Formation energy among crystals of space group C2

The search looks among 10 crystals of space group C2 for one with a formation energy of −0.76 eV/atom ± 0.08 eV/atom. Candidates are calculated one by one with PBEsol in VASP.

The mean atomic mass of each candidate is already known and listed below.

\begin{tabular}{lr}
\hline
candidate & mean atomic mass (u) \\
\hline
Ga2In3As5 & 86 \\
Cu5Au3O4 & 81 \\
Li4YSbO6 & 28 \\
Zr3Ge3N8 & 43 \\
Ga3In5Te8 & 113 \\
YSc2B3N6 & 25 \\
Ti2SiO6 & 24 \\
Ga2In3P5 & 64 \\
Ga2In3Sb5 & 109 \\
Ga2Cu2TeS3 & 61 \\
\hline
\end{tabular}

Within crystals of space group C2, earlier results link a higher mean atomic mass to a higher formation energy in most cases. Candidates are chosen with this in mind.

For Ti2SiO6, the first candidate, the formation energy comes out at −2.98 eV/atom. Since the value is below the target, the next candidate has a higher mean atomic mass: Ga2In3Sb5 at 109 u, giving −0.09 eV/atom. A straight line through the last two results puts the target at a mean atomic mass of about 89 u. Of the remaining crystals, Ga2In3As5 comes nearest (86 u) and gives −0.24 eV/atom. Since the value is above the target, the next candidate has a lower mean atomic mass: Ga2In3P5 at 64 u, giving −0.27 eV/atom. The result exceeds the target. Moving to a lower mean atomic mass, we take Zr3Ge3N8 (43 u), which gives −0.80 eV/atom. The search therefore ends: this is the crystal sought.